**Finding the pressure at which GaInCu2S4 (I-42m) reaches a target band gap**

The band gap of GaInCu2S4 (I-42m) should come to 0.425 eV, within 0.010 eV. Calculations in GPAW with PBEsol show at which pressure this happens. Runs are possible only at 0, 1.5, 3, 4.5 and 6 GPa.

We start at 0 GPa and get 0.251 eV.

The first run uses the setting at one end of the range and gives a value that is too low. Only settings on one side remain, so 1.5 GPa comes next. It gives 0.315 eV.

A linear estimate places the target at about 4.1 GPa. Since 4.5 GPa is the nearest available setting, the next run uses it and gives 0.432 eV.

The value falls within the tolerance. No further run is needed.